Question: which of 12 crystals that contain strontium has a volume per atom of 15.10 Å³, within 0.60 Å³? The volume per atom is calculated with revPBE in SIESTA, one candidate at a time.

The mean atomic mass of each candidate is already known:

<table>
<tr><th>candidate</th><th>mean atomic mass (u)</th></tr>
<tr><td>SrAg4Bi2 (R-3m)</td><td>133.87</td></tr>
<tr><td>Sr2NbRuO6 (I4/m)</td><td>46.52</td></tr>
<tr><td>Sr2MnCoO5 (P4/mmm)</td><td>41.01</td></tr>
<tr><td>Sr2HfSnN4 (C2/m)</td><td>66.06</td></tr>
<tr><td>SrNiSO (Pmmm)</td><td>48.59</td></tr>
<tr><td>Sr3Hf2TaO9 (P-3m1)</td><td>62.99</td></tr>
<tr><td>Sr3Hf2TiO9 (P-3m1)</td><td>54.11</td></tr>
<tr><td>Ba2SrTi3O9 (P4mm)</td><td>43.32</td></tr>
<tr><td>Ba3Sr (Fm-3m)</td><td>124.90</td></tr>
<tr><td>SrCaRu2O6 (Imm2)</td><td>42.58</td></tr>
<tr><td>BaSr2Ti3O9 (Cmmm)</td><td>40.01</td></tr>
<tr><td>SrTiO3 (I4/mcm)</td><td>36.70</td></tr>
</table>

Among crystals that contain strontium, earlier results link the two properties. When the mean atomic mass is higher, the volume per atom is mostly larger. The choice follows this. First candidate: Sr3Hf2TiO9, giving 13.82 Å³. Too low. Next comes a crystal with a higher mean atomic mass, Sr3Hf2TaO9 (62.99 u). Result: 14.23 Å³. The result is below the target. So the next pick is Sr2HfSnN4, with a higher mean atomic mass of 66.06 u. It gives 15.14 Å³. This crystal matches the target 15.10 Å³. The search stops after three runs.